Goal: find the strain along [111] under uniaxial stress that brings the density of Sn (diamond) to 5.442 g/cm³, give or take 0.007 g/cm³. Method: PET-MAD-S 1.6, code: UPET. Only -1.5, 0, +1.5 and +3 % are available as settings for a run.

A first calculation at 0 % yields 5.531 g/cm³. The value so far is too high. Since stretching a crystal usually lowers its density, the next setting to try is +1.5 %, which gives 5.485 g/cm³. Fitting a straight line to the last two runs gives an estimate of about +2.9 %. We take +3 %, as close as we can get, and obtain 5.440 g/cm³. That meets the target of 5.442 g/cm³ within the tolerance, so no further runs are needed.